## Biaxial strain in the (11-20) plane required for a target strain normal to the plane in GaAs (wurtzite)

Task: find the biaxial strain in the (11-20) plane at which the strain normal to the plane of GaAs (wurtzite) reaches 1.89 %, within 0.30 %. Calculations with GFN1-xTB in tblite 0.8.0 answer this. Permitted settings for the runs are -3, -1.5, +1.5 and +3 %. Intermediate values are not available.

The search begins at +1.5 %, with a result of −0.91 %.

A crystal that is stretched in a plane usually gets thinner across it. As the value is too low, −1.5 % is the next setting to try. It gives 1.01 %.

A straight line through the last two runs reaches the target near −2.9 %. The nearest available setting, −3 %, gives 2.40 %.

Look at −3 % and −1.5 %. No other setting lies between them. The target of 1.89 % falls between their results. But both results miss the tolerance. So the search ends with −3 % as the closest, at 2.40 %. Drawing a straight line between the two results gives about −2.4 %.

For reference, the runs described above are tabulated below in chronological order.

| strain (%) | normal strain (%) |
|---|---|
| 1.5 | −0.91 |
| −1.5 | 1.01 |
| −3 | 2.40 |